We look for a crystal with a bulk modulus of 63.42 GPa, allowing 1.00 GPa, among 12 crystals of space group R3m that contain sulfur. One candidate at a time is calculated with PET-OMAD-S+D3(BJ) in UPET.

The table below lists the mean nearest-neighbour distance of each candidate, taken from earlier calculations.

```
candidate,mean nearest-neighbour distance (Å)
Zn5TeS4,2.32
Cd5Te2Se2S,2.61
Zn5Te2Se2S,2.42
Zn7Se3S4,2.33
Al2SeS,2.37
Sb2TeSeS,2.79
Mg2Cd2TeS3,2.48
InAs3Se3S3,2.58
Zn4CdS5,2.31
Bi2Sb2Te2Se3S,2.82
As2Te2S,2.70
Mg5TeS4,2.45
```

Within crystals of space group R3m that contain sulfur, the bulk modulus has mostly been lower where the mean nearest-neighbour distance is larger, according to earlier results. This rule, limited to crystals of space group R3m that contain sulfur, steers the choice of candidates. For Zn4CdS5, the first candidate, the calculated bulk modulus is 77.01 GPa. Because this is too high, we try Mg2Cd2TeS3, which has a larger mean nearest-neighbour distance (2.48 Å), and obtain 54.12 GPa. A straight line through the last two results puts the target at a mean nearest-neighbour distance of about 2.41 Å. Of the candidates left, Zn5Te2Se2S comes nearest (2.42 Å), and it gives 63.05 GPa. This crystal meets the target of 63.42 GPa, and the search stops after three runs.